The aim is to find, among 8 crystals that contain hafnium, one with a Young's modulus of 301.74 GPa, within 10.00 GPa. Candidates are calculated one by one with PET-OMat-S in UPET.

The formation energy of each candidate is known from previous calculations:

```
candidate          formation energy (eV/atom)
ZrHfTi2Cr8 (P3m1)                     -0.0709
HfTiAg3 (P4mm)                        -0.0270
ZrHf5CN5 (Cm)                         -1.7040
HfTa3C4 (Pmmm)                        -0.7526
HfAl (P4/mmm)                         -0.3523
Zr2HfCN2 (I4/mmm)                     -1.5763
HfTi2VSi4 (Pmmm)                      -0.4233
Hf3V2CN4 (R3m)                        -1.3211
```

Among crystals that contain hafnium, a higher formation energy mostly goes with a lower Young's modulus, according to earlier results. The search uses this.

For HfTa3C4, the first candidate, the Young's modulus comes out as 458.30 GPa.

To bring the value down, HfTiAg3 is taken next, with a higher formation energy of -0.0270 eV/atom. It gives 100.87 GPa.

Linear estimate: formation energy about -0.4348 eV/atom. Nearest remaining candidate: HfTi2VSi4, at -0.4233 eV/atom. Result: 127.20 GPa.

The search stops here with no match. For the formation energy, the results so far and the search rule give a range of -0.7526 eV/atom to -0.4233 eV/atom, which contains no untried candidate. In total, three runs were made, and the closest was HfTa3C4 with 458.30 GPa.